**Finding the pressure that gives In8SiGeO16 (P-1) a chosen band gap**

For In8SiGeO16 (P-1), the question is which pressure brings the band gap to 1.16 eV within 0.01 eV. Calculations with PBE in SIESTA were used to find out. Before these calculations, the structures were relaxed using a different method, PBEsol. For this part of the report, the only settings that could be modelled were 0, 2, 4 and 6 GPa.

The first run, at 0 GPa, gives 1.10 eV.

The first run used the setting at one end of the available range, and the value it gave was too low. This meant that only the settings on one side of it were left to try, so the next run used 4 GPa, which gave 1.16 eV. Since this is within the tolerance, the search stopped at this point, having taken two runs.